Which of 12 crystals of space group P-3m1 has a volume per atom of 34.1 Å³, within 0.4 Å³? The volume per atom is calculated with rVV10 in the unnamed plane-wave code for one candidate at a time. Known mean atomic mass for all candidates:

| candidate | mean atomic mass (u) |
|---|---|
| PtSn3S8 | 67.3 |
| GeSb4Te7 | 121.1 |
| SbTe | 124.7 |
| CrTe2 | 102.4 |
| Ga2GeBi2S7 | 71.2 |
| Ga2GeBi2Te7 | 126.9 |
| GeBi2Sb2Te7 | 135.6 |
| YCl | 62.2 |
| Ti2Pb2Te5 | 127.6 |
| Sc4GeTe7 | 95.5 |
| Ga2GeBi2Se7 | 98.6 |
| GaAuSb2Te5 | 127.6 |

Earlier results for crystals of space group P-3m1 show that those with a higher mean atomic mass mostly have a larger volume per atom. This guides the choice of candidates.

The search begins with Sc4GeTe7, which gives 30.3 Å³. Below target. GeSb4Te7, whose mean atomic mass is higher at 121.1 u, gives 33.1 Å³. That is too low. Next comes a crystal with a higher mean atomic mass: Ti2Pb2Te5, at 127.6 u. It gives 30.1 Å³. The result for Ti2Pb2Te5 moved away from the target, against the rule of thumb. Mean atomic mass is not all that counts. The search continues. Being below the target, this result points to a crystal with a higher mean atomic mass. GeBi2Sb2Te7, whose mean atomic mass is 135.6 u, gives 34.0 Å³. This crystal is the one sought. Search complete.